I searched for the share of Hf replaced by Zr that gives HfN (rock salt) a lattice parameter c of 4.5949 Å, accepting a deviation of 0.0030 Å. All runs used PBE with Quantum ESPRESSO 7.5. Runs are possible at 0, 33.3, 66.7 and 100 % and at no other settings.

At 66.7 %, the calculation gives 4.5753 Å.

Because the result is too low and the trend is not yet known, I ran a second calculation at 100 %. The result was 4.5945 Å. With the result inside the tolerance, the search stops at this point.